The question was which of these 13 crystals of space group R-3m reaches an elastic constant C33 of 259.0 GPa, give or take 6.0 GPa. I worked through them one by one with rigid-ion Morse in LAMMPS.

For each candidate, the mean nearest-neighbour distance is known from calculations done before:

| candidate | mean nearest-neighbour distance (Å) |
|---|---|
| MgCoO2 | 2.120 |
| Mn3Co2O5 | 2.171 |
| Mg4MnO5 | 2.134 |
| MgZn4O5 | 2.089 |
| Mg4ZnO5 | 2.111 |
| Ca3Zn2O5 | 2.243 |
| Mg5Zn2O7 | 2.107 |
| Zr4GeO10 | 2.130 |
| SrZn3O4 | 2.170 |
| Co2Ni3O5 | 2.104 |
| CaZnO2 | 2.203 |
| Zr4TiO10 | 2.168 |
| ZrTiO4 | 2.136 |

The choice was guided by earlier results on crystals of space group R-3m: those with a larger mean nearest-neighbour distance mostly have a lower elastic constant C33.

The first crystal I calculated was Zr4TiO10, which gave 407.7 GPa. The result exceeded the target, and a candidate with a larger mean nearest-neighbour distance was chosen, Ca3Zn2O5 at 2.243 Å. This gave 245.0 GPa. Too low. Next I took CaZnO2, whose mean nearest-neighbour distance is smaller (2.203 Å), and got 262.2 GPa. So this is the crystal I was looking for, and I stopped after three runs.